### Finding the biaxial strain in the (0001) plane that gives NbN (WC type) a chosen mean nearest-neighbour distance

The question for NbN (WC type) is at which biaxial strain in the (0001) plane its mean nearest-neighbour distance reaches 2.231 Å, within 0.002 Å. We answer it with r2SCAN calculations in VASP 6.6.1. The calculations can only be run at the following settings: -4.5, -3, -1.5 and 0 %.

A first calculation at -3 % yields 2.202 Å.
Our current result is too low. We know from physics that stretching a crystal usually moves its atoms apart. This points to 0 % as the next setting, and the calculation gives 2.230 Å.
Since this lies within the tolerance, no further runs are needed. In total the search took two runs.